A mean nearest-neighbour distance of 2.512 Å, with a tolerance of 0.010 Å, is to be found among 11 crystals of space group P6/mmm that contain silicon. Each candidate is calculated separately with PET-OMat-S in UPET.

For each candidate, the mean atomic mass is already available:

| candidate | mean atomic mass (u) |
|---|---|
| BaZrIr6Si4 | 125 |
| HfPt6Si6 | 117 |
| ZrNi6Si6 | 47 |
| LaZn3Si2 | 65 |
| BaHfIr6Si4 | 132 |
| SmNi2Si3 | 59 |
| YRu3Si2 | 75 |
| BaSi2 | 64 |
| LaIr3SiGe | 136 |
| HfFe6Si6 | 52 |
| BaTiIr6Si4 | 121 |

For crystals of space group P6/mmm that contain silicon, earlier results show that a higher mean atomic mass mostly goes with a larger mean nearest-neighbour distance. This was used to guide the choice.

The search begins with HfFe6Si6. Its mean nearest-neighbour distance comes out as 2.408 Å. This is too low, so a crystal with a higher mean atomic mass is taken next: YRu3Si2, with a mean atomic mass of 75 u. It gives 2.556 Å. From a straight line through the two most recent results, a mean atomic mass of about 68 u is expected to meet the target. LaZn3Si2, with 65 u, is nearest among those left and yields 2.707 Å. Contrary to the rule of thumb, LaZn3Si2 moved the result away from the target. Mean atomic mass alone does not decide the outcome, and the search goes on. To bring the result down, SmNi2Si3 was tried, having a lower mean atomic mass of 59 u. It gives 2.507 Å. This crystal is thus the one that was sought, found after four runs.